### On the shear strain between [1-100] and [0001] required for a given minimum direct gap in ScAlN2 (P-6m2)

The question addressed here is what shear strain between [1-100] and [0001] gives ScAlN2 (P-6m2) a minimum direct gap of 1.922 eV, allowing a deviation of 0.004 eV. It is answered by calculations with LDA in VASP 6.6.1. Calculations are available only at 0, +1.5, +3 and +4.5 %.

Starting at 0 %, the calculation returns 1.934 eV. With the first run at the outermost setting and its value too high, only settings on the opposite side are left to consider. The next run, at +3 %, gives 1.897 eV. A linear estimate from the last two results places the target near +1.0 %, so the next run is made at +1.5 %, yielding 1.924 eV. This result is close enough to the target, within the stated tolerance, and the search ends at this point.

For reference, the runs are summarised below in the order of their execution.

| strain (%) | minimum direct gap (eV) |
|---|---|
| 0 | 1.934 |
| 3 | 1.897 |
| 1.5 | 1.924 |